To find the pressure giving LaLuMgO4 (Aem2) a lattice parameter a of 5.547 Å (tolerance 0.003 Å), a series of SevenNet-l3i5+D3(BJ) calculations was run in SevenNet. Only the settings 0, 2, 4 and 6 GPa can be run.

Run 1 at 0 GPa gives 5.570 Å. The current result is too high. Since pressure usually shortens the lattice parameters, the next run uses 4 GPa, on the side this indicates. It gives 5.523 Å. A straight line through the last two points meets the target at about 2.0 GPa, so the next run is at 2 GPa, the nearest available setting. It gives 5.546 Å. This is within the tolerance, and the search ends.